The effective hole mass of 11 crystals of space group Cm is calculated one by one with LDA in GPAW until one comes within 0.030 mₑ of 0.164 mₑ. Structural relaxation had been done earlier, with r2SCAN+D3(BJ).

The table below collects the minimum direct gap of the candidates, as found in earlier calculations.

```
candidate    minimum direct gap (eV)
AlIn7Te8                       0.306
WMoSe2S2                       1.314
Mo4Se5S3                       1.391
Ga8Te2Se3S3                    0.735
ZrHfSe3S                       0.379
Ga6Se5S                        0.848
AlIn7S8                        0.807
In3Se2S                        0.360
W2MoSe2S4                      1.323
WMo3S8                         1.481
Ga4Se3S                        0.917
```

In earlier results for crystals of space group Cm, a larger effective hole mass is mostly found together with a larger minimum direct gap. This helps in picking the next candidate.

AlIn7Te8 is calculated first. Its effective hole mass is 0.106 mₑ. This is below the target, and ZrHfSe3S is chosen next for its larger minimum direct gap of 0.379 eV. It yields 0.248 mₑ. A straight line through the last two results puts the target at a minimum direct gap of about 0.336 eV. Of the candidates left, In3Se2S comes nearest (0.360 eV), and it gives 0.146 mₑ. The search ends here, as this crystal is the one that was looked for.